We want the pressure at which the lattice parameter a of Sr2TaAlO6 (P4/mmm) comes to 3.899 Å, give or take 0.002 Å. Calculations with PBEsol in VASP should tell us. For this study, runs are limited to 0, 2, 4, 6 and 8 GPa, with nothing in between.

At 0 GPa, the first result is 3.924 Å. So far the result is too high. We know that pressure usually shortens the lattice parameters, so that points to 2 GPa as the next setting. It gives 3.912 Å. A straight line through the last two runs reaches the target at about 4.2 GPa. The nearest available setting is 4 GPa, which gives 3.900 Å. Close enough to the target of 3.899 Å, so we are done after three runs.